For CdSe (zinc blende), the band gap depends on the pressure. The aim is to find the setting that gives 1.51 eV within a tolerance of 0.02 eV, and G0W0@PBE calculations in VASP are used for this. All structures used here had been relaxed beforehand, with PBEsol. It is assumed that runs are possible at 0, 2, 4, 6 and 8 GPa and at no other settings.

At 0 GPa, the calculation yields 1.27 eV. The first run is made at an extreme setting and yields a value that is too low. The remaining settings all lie on one side of it, so 4 GPa is chosen next. The result is 1.44 eV. From a linear estimate based on the last two results, the target should be reached near 5.6 GPa. The run is therefore made at 6 GPa, the closest setting available, and 1.51 eV is obtained. At 6 GPa, a value of 1.51 eV is found, which meets the target. The search is therefore complete.